The question here is at which share of Mg replaced by Be the lattice parameter b of MgGeP2 (I-42d) comes to 8.086 Å, to within 0.040 Å. Calculations with LDA in GPAW are used to find it. Keep in mind that runs are possible at 0, 25, 50, 75 and 100 % and at no other settings.

At 75 %, the first calculation yields 7.429 Å. The value is below the target. With only one run we cannot yet tell the direction, so we try 25 % next, which gives 7.836 Å. Since the last step went the right way without going far enough, we take 0 %, further along. It yields 8.091 Å. That lies close enough to the target of 8.086 Å, and the search is complete after three runs.

The table below lists all the runs described above, in the order in which they were carried out.

| share replaced (%) | b (Å) |
|---|---|
| 75 | 7.429 |
| 25 | 7.836 |
| 0 | 8.091 |